Search over biaxial strain in the (100) plane for a wanted mean nearest-neighbour distance of BaTiO3 (Amm2)

Runs with revPBE in SIESTA were made to find the biaxial strain in the (100) plane at which BaTiO3 (Amm2) had a mean nearest-neighbour distance of 2.0622 Å, within 0.0010 Å. Runs were possible only at the following settings: -2.4, -1.2, 0, +1.2 and +2.4 %.

The search began at 0 %, which gave 2.0683 Å. The value was above the target. Since one run gave no direction, a second run followed at -1.2 %, giving 2.0745 Å. From the last two runs, a linear estimate placed the target near +1.2 %. The nearest available setting, +1.2 %, gave 2.0619 Å. This met the tolerance, and no further runs were needed. In total, three runs were made.